At which pressure does the density of SrCd4S5 (R-3m) reach 5.729 g/cm³, within 0.020 g/cm³? This was determined by PBEsol calculations in VASP. Results can be obtained at 0, 1.5, 3 and 6 GPa, but not at intermediate or further settings.

The value obtained at 0 GPa, the starting point, is 5.524 g/cm³.

So far the value is too low. It is known that pressure raises the density. The search therefore continues with 1.5 GPa, and the result is 5.629 g/cm³.

A straight line through the last two runs reaches the target at about 2.9 GPa. The nearest available setting, 3 GPa, gives 5.726 g/cm³.

This agrees with the target of 5.729 g/cm³ within the tolerance, and the search ends after three runs.